The biaxial strain in the (001) plane that gives Ga2CuAgSe4 (I-4) a chosen minimum direct gap

The question here is at which biaxial strain in the (001) plane the minimum direct gap of Ga2CuAgSe4 (I-4) reaches 0.200 eV, within 0.006 eV. It is answered with RPBE+D3 calculations in VASP. Atomic positions and cells were taken from a prior relaxation with PBEsol. Calculations for this entry are available only at -2, -1, 0, +1 and +2 %.

A first calculation at -1 % returns 0.281 eV. Since the result is too high and one run cannot indicate the direction, -2 % is tried next, with the result 0.312 eV. A straight line through the last two runs reaches the target at about +1.6 %. The nearest available setting is +2 %, which gives 0.201 eV. This meets the target of 0.200 eV within the tolerance, and the search is complete.

The following table gathers all of these runs in the order in which they were carried out.

<table>
<tr><th>strain (%)</th><th>minimum direct gap (eV)</th></tr>
<tr><td>-1</td><td>0.281</td></tr>
<tr><td>-2</td><td>0.312</td></tr>
<tr><td>2</td><td>0.201</td></tr>
</table>